The aim was to find the biaxial strain in the (0001) plane at which the band gap of K2TaNbO6 (R3m) reached 2.569 eV, within 0.020 eV. Each run was an RPBE calculation in GPAW. All crystal structures came from an earlier relaxation with PBE. No runs were possible at settings other than 0, +1.5, +3 and +4.5 %.

At +1.5 %, the first result was 2.424 eV. The result lay below the target, and a second point was needed to find the direction. At 0 % the value was 2.288 eV. The straight line through the two latest points met the target at about +3.1 %. At +3 %, the nearest available setting, the result was 2.565 eV. That value was close enough to 2.569 eV, and the search stopped there, having taken three runs.